### Searching crystals of space group C2/m for a given transverse speed of sound

The task is to find, among 13 crystals of space group C2/m, a crystal whose transverse speed of sound is 1.23 km/s within 0.07 km/s. I run SevenNet-0 in SevenNet for one candidate after another.

Below is the mean atomic mass of all candidates, known before the search.

| candidate | mean atomic mass (u) |
|---|---|
| Hf2TaWC4 | 96.2 |
| Hf2NbWC4 | 85.2 |
| W2MoSi6 | 70.2 |
| Co2CuRu | 70.6 |
| LaYCu2O4 | 52.4 |
| Hf2VWC4 | 80.0 |
| In2Pd3Bi2 | 138.1 |
| Fe2PdPt | 103.3 |
| Ti6CN5 | 30.8 |
| Ca2LaRuO6 | 41.6 |
| Cr5W2 | 89.7 |
| Al5Ni4Cu | 43.3 |
| Na3Ti2CoO6 | 26.6 |

To pick candidates, I rely on what earlier results show for crystals of space group C2/m: those with a higher mean atomic mass mostly have a lower transverse speed of sound.

Starting with Ca2LaRuO6, I find 2.63 km/s.

This is too high, so I take a crystal with a higher mean atomic mass next: Hf2NbWC4, whose mean atomic mass is 85.2 u. It gives 3.03 km/s.

This does not follow the rule of thumb: the result for Hf2NbWC4 is further from the target. So mean atomic mass is not everything, and the search goes on. Since the value is too high, I move to In2Pd3Bi2, whose mean atomic mass is higher at 138.1 u. The result is 1.21 km/s.

It matches the target of 1.23 km/s within the tolerance, so this is the crystal I was looking for.